Calculations with r2SCAN+D3(BJ) in VASP determine at which strain along [100] under uniaxial stress the volume per atom of As4TeSeS4 (Imm2) comes to 27.404 Å³ within 0.090 Å³. The available settings are limited to -3, -1.5, 0, +1.5 and +3 %.

At -1.5 %, the first calculation yields 27.838 Å³.

The current value is too high. Since stretching a crystal usually gives it more volume, the next run uses -3 % and gives 27.436 Å³.

The search therefore ends after two runs, since the result falls within the tolerance.